**Identifying, among films with (100) faces that contain selenium, a crystal of given ionisation energy**

The aim is to identify, among 12 films with (100) faces that contain selenium, a crystal whose ionisation energy is 4.6 eV within 0.1 eV. Candidates are calculated sequentially with r2SCAN, using VASP. Structural relaxation preceded the calculations and was carried out with PBEsol. For each candidate, the band gap from earlier calculations is given in the following table.

```
candidate        crystal structure                     film  band gap (eV)
ZnCd4Se2S3(100)               Imm2                    6.2 Å          2.191
PdSeS(100)                  Pca2_1                    5.8 Å          0.852
NaCuSe(100)                 P4/nmm                   10.1 Å          0.498
CdCu2GeSe4(100)              I-42m                    5.7 Å          1.009
Cd5TeSe2S2(100)               Imm2                    6.4 Å          2.026
Bi2Se2O(100)                P4/nmm                    8.1 Å          1.015
Y3P3Se2O10(100)                  –  10 Å, Se at the surface          2.266
Pb4TeSe3(100)                 C2/m                   21.4 Å          0.817
ZnHgSe2(100)                     –  11 Å, Se at the surface          1.224
Sc2GeTe3Se(100)               Imm2                    8.6 Å          0.554
Te2Se(100)                      C2                   10.8 Å          0.753
Zr3Se2O4(100)                    –   8 Å, Se at the surface          0.963
```

Earlier results show that for films with (100) faces that contain selenium the ionisation energy is mostly higher when the band gap is larger. The choice of candidates follows this trend.

The search begins with Bi2Se2O(100), which gives 5.4 eV. As the result lies above the target, NaCuSe(100) is chosen next for its smaller band gap of 0.498 eV. It yields 3.5 eV. A linear estimate from the last two results puts the target near a band gap of 0.797 eV. The nearest remaining candidate is Pb4TeSe3(100) (0.817 eV), which yields 5.3 eV. Joining the two latest results by a straight line gives a band gap of roughly 0.693 eV for the target. Among those left, Te2Se(100), with 0.753 eV, lies nearest. Its result is 4.9 eV. The result is too high. The next candidate therefore has a smaller band gap: Sc2GeTe3Se(100), at 0.554 eV, which gives 4.7 eV. This meets the target within the tolerance, and the crystal sought is thus identified.